# A crystal with a chosen mean nearest-neighbour distance among crystals of four elements

This search covers 13 crystals of four elements. The target mean nearest-neighbour distance is 1.9305 Å, within 0.0400 Å. Candidates are calculated one after the other with MACE-MPA-0 in MACE 0.3.16. For every candidate, the mean atomic mass is known in advance. It is listed below.

| candidate | structure | mean atomic mass (u) |
|---|---|---|
| MgCdW2O8 | P2 | 53 |
| Al2CuAgTe4 | I-42m | 92 |
| TaMoCN | P3m1 | 76 |
| ScInSi2O7 | C2 | 30 |
| AuSn2SbO6 | Pmm2 | 65 |
| RbMgBO3 | P6_3/mmc | 28 |
| CsYCdN2 | P222 | 72 |
| Y2ScAlN4 | R3m | 38 |
| La2CdSiO6 | P4/mmm | 51 |
| Hf2TiGeO8 | Pmmm | 50 |
| BaCaMg4P4 | P2/m | 40 |
| RbKLa2Te4 | C2/m | 114 |
| SrZrAg2Sn2 | R3m | 105 |

Earlier data on crystals of four elements: mean atomic mass and mean nearest-neighbour distance mostly rise together. So a higher mean atomic mass points to a larger mean nearest-neighbour distance. This guides the selection.

The search starts with AuSn2SbO6. Result: 2.1307 Å.

The result is too high. Next is a crystal with a lower mean atomic mass: MgCdW2O8, with 53 u. It gives 1.9350 Å.

This crystal is the one sought. The search ends.